# Si2Bi2O (I4/mmm): pressure required for a given lattice parameter a

For Si2Bi2O (I4/mmm), which pressure gives a lattice parameter a of 5.26 Å within 0.01 Å? Calculations with PBE in Quantum ESPRESSO decide. Given: calculations can be carried out at 0, 1, 2 and 3 GPa and at no intermediate or further setting.

The first run is at 0 GPa and gives 5.36 Å. It is known that pressure usually shortens the lattice parameters. With the value too high, the search moves to 2 GPa, which gives 5.29 Å. A straight line through the last two runs reaches the target at about 2.9 GPa. The nearest available setting is 3 GPa, which gives 5.26 Å. This is close enough to the target, and the search ends here after three runs.